Target volume per atom for BiSb3Te5Se (R3m) and the strain along [1-100] under uniaxial stress that gets there

Runs with PET-MAD-S 1.6+D3(BJ) in UPET are used to pin down the strain along [1-100] under uniaxial stress at which the volume per atom of BiSb3Te5Se (R3m) equals 32.540 Å³, to within 0.030 Å³. Worth bearing in mind that runs are limited to -3, -1.5, 0, +1.5 and +3 %.

A first calculation at 0 % comes out at 32.242 Å³. Because stretching a crystal usually gives it more volume, and the current value is too low, +1.5 % is the setting to try next. It gives 32.396 Å³. The last two runs, joined by a straight line, point to roughly +2.9 %. Running at +3 %, the nearest available, gives 32.519 Å³. This meets the target of 32.540 Å³ to within the tolerance, and the search ends.